To identify a crystal with a longitudinal speed of sound of 4.20 km/s (tolerance 0.20 km/s) among 12 crystals with the zinc-blende structure, candidates were calculated sequentially with LAK in VASP 6.6.1.

Values of volume per atom for each candidate, from earlier calculations, are listed below.

```
candidate,volume per atom (Å³)
AlSb,30.771
GaN,11.856
BAs,14.082
InAs,29.990
InP,26.688
AlP,20.768
SiC,10.407
HgS,27.635
CdS,26.651
GaP,20.999
GaAs,23.855
SiSn,28.377
```

Among crystals with the zinc-blende structure, a larger volume per atom has mostly been found together with a lower longitudinal speed of sound in earlier results. This trend is used to select candidates.

The search starts with HgS, which gives 3.23 km/s. Below target. Next is GaAs, with a smaller volume per atom (23.855 Å³). Result: 5.08 km/s. Fitting a straight line to the last two points, the target corresponds to a volume per atom near 25.653 Å³. CdS, at 26.651 Å³, is the nearest candidate left and yields 4.13 km/s. With 4.13 km/s, CdS meets the target. No further candidates are calculated.